Question for this entry: which of the 12 crystals of space group R-3m that contain lead reaches a mean nearest-neighbour distance of 3.0156 Å (within 0.0300 Å)? Each candidate gets its own PBEsol calculation in VASP. Candidates with their mean atomic mass, known in advance:

| candidate | mean atomic mass (u) |
|---|---|
| Cs2CdPbF6 | 69.94 |
| Mn2GaNi4Pb | 77.70 |
| MgPbSe2 | 97.36 |
| SrPbS2 | 89.73 |
| CaPbCl4 | 64.85 |
| BaAg2Pb | 140.07 |
| ZnPb3Te4 | 149.67 |
| Ni3Pb2Se2 | 106.92 |
| CdPb3Se2S2 | 119.51 |
| SnPbTe2 | 145.28 |
| Ge2Pb3Te5 | 140.49 |
| Pb4Se3S | 137.22 |

I go by a trend among crystals of space group R-3m that contain lead: a higher mean atomic mass usually comes with a larger mean nearest-neighbour distance.

1. For CdPb3Se2S2, the first candidate, the result is 2.9107 Å.
2. Too low. I moved to Pb4Se3S, whose mean atomic mass is higher (137.22 u), and got 3.0161 Å.

Close enough to 3.0156 Å. This is the one.